## WMoSe4 (P-6m2): setting the mean nearest-neighbour distance with the biaxial strain in the (0001) plane

The question here is at which biaxial strain in the (0001) plane the mean nearest-neighbour distance of WMoSe4 (P-6m2) reaches 2.5541 Å, within 0.0010 Å. We answer it with GFN1-xTB calculations in tblite. The available settings are limited to -1.6, -0.8, 0, +0.8 and +1.6 %.

We start at 0 % and get 2.5474 Å. Our current value is too low, and stretching a crystal usually moves its atoms apart. The search therefore moves to +1.6 %, which gives 2.5598 Å. The last two runs, joined by a straight line, put the target at roughly +0.86 %. At +0.8 %, the closest setting to that, the result is 2.5535 Å. This is close enough to the target, and no further runs are needed.

The following table gathers every run described so far, listed in the order they were made.

| strain (%) | mean nearest-neighbour distance (Å) |
|---|---|
| 0 | 2.5474 |
| 1.6 | 2.5598 |
| 0.8 | 2.5535 |